### Finding the biaxial strain in the (0001) plane that gives VW3SeS7 (P3m1) a chosen maximum atomic spin moment

Which biaxial strain in the (0001) plane gives VW3SeS7 (P3m1) a maximum atomic spin moment of 0.62 μB? The tolerance is 0.01 μB. Runs with PBE+D3(BJ) in GPAW settle this. Only the settings -2, -1, 0, +1 and +2 % are available for runs.

Run one is at 0 %. It gives 0.65 μB.

The value is too high. One run gives no direction. The second run, at -2 %, yields 0.55 μB.

Drawing a straight line through the last two results gives about -0.6 %. The closest setting available is -1 %. It yields 0.62 μB.

This is close enough to the target. No further runs are needed.